This section looks for a crystal among 12 crystals of three elements whose minimum direct gap is 1.099 eV, within 0.100 eV. Candidates are calculated one after another with PBE in GPAW 26.7.0. For each candidate, the formation energy is already known from earlier calculations:

| candidate | structure | formation energy (eV/atom) |
|---|---|---|
| ScPO4 | I4_1/amd | -2.8412 |
| CdPbSe2 | P-4m2 | -0.4682 |
| Al2BAs3 | P3m1 | -0.1283 |
| ScAlP2 | R3m | -0.7567 |
| TiSi2C3 | I-4m2 | -0.1076 |
| TaGaC2 | R3m | 0.2697 |
| Hf2GeO6 | Immm | -2.5195 |
| Ta3NbO10 | P4mm | -2.6677 |
| Na2ZnSe2 | P2_1/c | -0.9414 |
| K5LiSe3 | P-62m | -1.0079 |
| CsRbI8 | Pc | -0.8322 |
| Ba2HfO4 | I4/mmm | -3.0938 |

Within crystals of three elements, earlier results point to a smaller minimum direct gap for those with a higher formation energy, in most cases. This serves as a guide in the search.

First in line is Ba2HfO4, with a minimum direct gap of 3.668 eV.

The result exceeds the target. Moving to a higher formation energy, the next candidate is CdPbSe2 (-0.4682 eV/atom), which gives 1.136 eV.

Here the search is complete. This is the crystal that matches 1.099 eV.